The question was which of these 11 crystals of space group Cm has a minimum direct gap of 0.538 eV, give or take 0.100 eV. I ran the candidates one by one with HSE06 in VASP. All crystal structures come from an earlier relaxation with PBE.

The mean atomic mass is already known for every candidate. Here it is:

```
candidate  mean atomic mass (u)
ZnCdO2                    52.45
ZrHf2SiO8                 50.36
Ga3SbAsP                  72.80
LiPSe2                    48.96
ZrTiPb2O6                 64.95
BaSrTi2O6                 41.67
AlGaIn2O6                 42.23
SiGe2Sn                   73.01
GaIn5As6                  91.11
Si6Ge5Sn                  54.20
GeSnTeSe                  99.48
```

I chose by mean atomic mass. In earlier results for crystals of space group Cm, crystals with a higher mean atomic mass mostly have a smaller minimum direct gap.

I started with Si6Ge5Sn, which gave 0.910 eV.

Too high. Next was ZrTiPb2O6, with a higher mean atomic mass of 64.95 u. The result was 3.927 eV.

ZrTiPb2O6 went the wrong way, despite the rule of thumb. Mean atomic mass clearly isn't the whole story. The search continued. Since the result is too high, I chose a crystal with a higher mean atomic mass next, namely GeSnTeSe (99.48 u), and it gives 0.365 eV.

The last two results, on a straight line, call for a mean atomic mass near 97.80 u. Among the remaining crystals, GaIn5As6 is closest with 91.11 u. Its result was 0.249 eV.

That didn't follow the rule. The result for GaIn5As6 moved away from the target, so more than mean atomic mass matters here. I kept going. As the result falls short of the target, SiGe2Sn, with a lower mean atomic mass of 73.01 u, is calculated next and gives 0.448 eV.

That matches 0.538 eV within the tolerance. This is the one. It took five runs.